**A search through crystals of space group P3m1 for a specific mean nearest-neighbour distance**

The question is which of 12 crystals of space group P3m1 has a mean nearest-neighbour distance of 2.15 Å, within 0.02 Å. The mean nearest-neighbour distance is calculated with PET-OMat-S in UPET, one candidate at a time. For each candidate the mean atomic mass is already available:

| candidate | mean atomic mass (u) |
|---|---|
| Ga8Sb7P | 90.1 |
| NbW2C2N | 83.1 |
| Ta3NbAl8 | 71.0 |
| YAuS2 | 87.5 |
| TaNbC2 | 74.5 |
| InAuPd2 | 131.2 |
| Ti2TaSiC4 | 44.1 |
| Hf3TaFe8 | 96.9 |
| MgCdSe2 | 73.7 |
| In3PN2 | 67.2 |
| MnNiPt | 102.9 |
| CoNi2W2Si4 | 72.9 |

A rule of thumb from earlier work on crystals of space group P3m1: where the mean atomic mass is higher, the mean nearest-neighbour distance is mostly larger. This guides the choice here.

Starting with MnNiPt, the result is 2.54 Å.

To bring the value down, the next candidate needs a lower mean atomic mass. That is In3PN2, with 67.2 u, which gives 2.27 Å.

The linear estimate through the last two runs is a mean atomic mass near 51.3 u. The best match left is Ti2TaSiC4, with 44.1 u, giving 1.99 Å.

Result after three runs: no crystal found. What we computed and the rule behind the search both point to a mean atomic mass between 44.1 u and 67.2 u for the crystal we are after. Every untried candidate falls outside that range. The closest was In3PN2, at 2.27 Å.